Search over the share of As replaced by P for Ga3In3SbAs5 (Pm), target lattice parameter b 4.20 Å, tolerance 0.01 Å. Method PBE, program VASP. Settings that can be run are limited to 0, 20, 60, 80 and 100 %.

First run at 20 %: 4.24 Å. The value is above the target, and the direction is not yet known. Second run at 0 % gives 4.28 Å. Direction reversed: run at 60 %, giving 4.20 Å. The target was 4.20 Å, and this result is within tolerance. Done.